# Selecting from crystals of three elements by maximum atomic spin moment

The search covers 13 crystals of three elements and looks for a maximum atomic spin moment of 1.93 μB, allowing 0.20 μB. Candidates are calculated singly with PBE, using VASP.

For each candidate, the mean nearest-neighbour distance is known from previous calculations. The values are as follows.

| candidate | mean nearest-neighbour distance (Å) |
|---|---|
| CoAgO2 (P4/mmm) | 2.18 |
| SrMnIn2 (I4/mmm) | 3.11 |
| Eu2CdHg (Heusler) | 3.38 |
| Mn2ZnTe4 (spinel) | 2.70 |
| LiDyS2 (R-3m) | 2.73 |
| Fe6NiCu (P4/mmm) | 2.47 |
| Co5NiAg6 (P3m1) | 2.62 |
| NiCu2Ru (P4/mmm) | 2.54 |
| FeCo4Ni3 (P-4m2) | 2.48 |
| NbVO4 (Imm2) | 1.88 |
| Ti3AlO6 (R3) | 1.95 |
| Fe2Co3Ni5 (P4/mmm) | 2.45 |
| MgMn6Sn6 (P6/mmm) | 2.75 |

For crystals of three elements, a larger mean nearest-neighbour distance has mostly been found together with a larger maximum atomic spin moment in earlier results. The search uses this to decide which candidate to calculate next.

The first calculation, for NiCu2Ru, yields 0.80 μB.

This is too low, so the next candidate should have a larger mean nearest-neighbour distance. The choice is MgMn6Sn6, whose mean nearest-neighbour distance is 2.75 Å, and it gives 2.45 μB.

From the last two points, a linear estimate suggests a mean nearest-neighbour distance of roughly 2.68 Å. The candidate nearest to this is Mn2ZnTe4, with 2.70 Å, and its result is 3.77 μB.

Against the rule of thumb, the result for Mn2ZnTe4 lies further from the target than before, so the mean nearest-neighbour distance does not account for everything. The search proceeds. With the last result too high, Co5NiAg6 is chosen next for its smaller mean nearest-neighbour distance of 2.62 Å. Its calculation gives 1.86 μB.

After four runs, Co5NiAg6 gives 1.86 μB, close enough to 1.93 μB to end the search.